# A search over strain along [010] under uniaxial stress for a target mean nearest-neighbour distance of InAgBi (Imm2)

The question here is which strain along [010] under uniaxial stress gives InAgBi (Imm2) a mean nearest-neighbour distance of 3.1034 Å, within 0.0020 Å. We calculate the mean nearest-neighbour distance with PBE+D3(BJ), using VASP 6.6.1. We can only run the calculations at -2, -1, 0, +1 and +2 %.

We start at 0 % and obtain 3.1124 Å. The current value is too high, and stretching a crystal usually moves its atoms apart. The next setting is therefore -1 %. It returns 3.1026 Å. The result falls within the tolerance, so no further run is needed. An interpolation between the runs gives about -0.92 % as the setting for exactly 3.1034 Å.